The target is a surface energy of 0.046 J/m² for AgCl (wurtzite), with a tolerance of 0.004 J/m², and the setting to be varied is the thickness of a film with (10-10) faces. The calculations are done with PBEsol in GPAW with local orbitals. The calculations are possible at the settings 3.6, 7.3, 10.9 and 14.6 Å and at no others.

At 3.6 Å, the first run gives a value of 0.229 J/m².

With the first run at an extreme setting and its value too high, all remaining choices lay on one side. Of these, 7.3 Å was taken next. Its result was 0.125 J/m².

The direction of the last step was right, but its size was not sufficient. At 10.9 Å, further along, the calculation gives 0.054 J/m².

This moved towards the target without reaching it. Continuing in the same direction, a run at 14.6 Å gives 0.044 J/m².

This result lies close enough to the target, so no further runs are needed.

The following table gathers the runs described above and gives them in the order in which they were done.

```
thickness (Å)	surface energy (J/m²)
3.6	0.229
7.3	0.125
10.9	0.054
14.6	0.044
```